### Maximum instantaneous d-shell moment across crystals of two elements: search for a target value

The task was to identify, among 16 crystals of two elements, a crystal with a maximum instantaneous d-shell moment of 1.94 μB ± 0.07 μB. I calculated candidates one by one using PBEsol+DMFT in w2dynamics. The geometries come from a prior relaxation with r2SCAN. The calculations assume a paramagnet at 600 K. The maximum lasting d-shell moment of each candidate is known from earlier calculations and is listed below.

```
candidate   structure  max. lasting moment of a d shell (μB)
Ti5S4            I4/m                                  0.207
V2O3             R-3c                                  1.627
NiGe        CsCl type                                  0.044
MnCo        CsCl type                                  3.245
MnAl2          P4/mmm                                  1.287
PdPt             R-3m                                  0.096
Ta2Co          I4/mcm                                  0.077
PtRu3      Cu3Au type                                  0.145
V7Ir           I4/mmm                                  0.275
WMo            P4/nmm                                  0.039
In2Rh          P4/mmm                                  0.050
NiSi        rock salt                                  0.024
Nb2Ru          I4/mmm                                  0.134
FeNi3      Cu3Au type                                  2.565
InFe           P6/mmm                                  1.999
VGe2           I4/mmm                                  0.206
```

To choose among the candidates, I rely on earlier results for crystals of two elements, which show that those with a larger maximum lasting d-shell moment mostly have a larger maximum instantaneous d-shell moment.

Starting candidate: PtRu3, result 1.59 μB. Since the value falls short of the target, I took V7Ir, whose maximum lasting d-shell moment is larger at 0.275 μB. The result was 1.90 μB. That matches the target of 1.94 μB within the tolerance, so this is the crystal I was after.